A crystal with a set band gap, sought among crystals of space group P4/nmm

A search is made among 15 crystals of space group P4/nmm for a band gap of 2.3 eV, within 0.2 eV. One candidate at a time is calculated, with PBE0 in VASP 6.6.1. Relaxation of the structures was done earlier, with PBEsol, a different method.

Known in advance for all candidates is the mean atomic mass, given in the following table.

```
candidate   mean atomic mass (u)
CsNaS                      62.65
BaAgTeF                    97.95
PrClO                      64.12
SrCdF4                     46.00
LiAgSe                     64.59
BaCuTeF                    86.87
CsLiS                      57.30
CsKS                       68.02
LaClO                      63.45
CsRbNaScF6                 40.03
YClO                       46.79
PbClF                      87.22
BaAuTeF                   120.22
BaLiTeF                    72.72
ZnPbO2                     76.14
```

Previous results for crystals of space group P4/nmm indicate that a higher mean atomic mass mostly comes with a smaller band gap. Candidates were chosen with this in mind. The search starts with SrCdF4, for which a band gap of 6.7 eV is obtained. The value lies above the target. A higher mean atomic mass is therefore sought, and BaCuTeF, at 86.87 u, gives 2.6 eV. A linear estimate from the last two results places the target near a mean atomic mass of 89.86 u. The closest remaining candidate, PbClF at 87.22 u, gives 5.3 eV. The rule of thumb fails for PbClF: its result lies further from the target. The mean atomic mass therefore does not decide alone. More candidates follow. To bring the result down, BaAuTeF is calculated next, with a higher mean atomic mass of 120.22 u. It gives 2.2 eV. With this, a crystal matching the target of 2.3 eV is identified. The search ends here.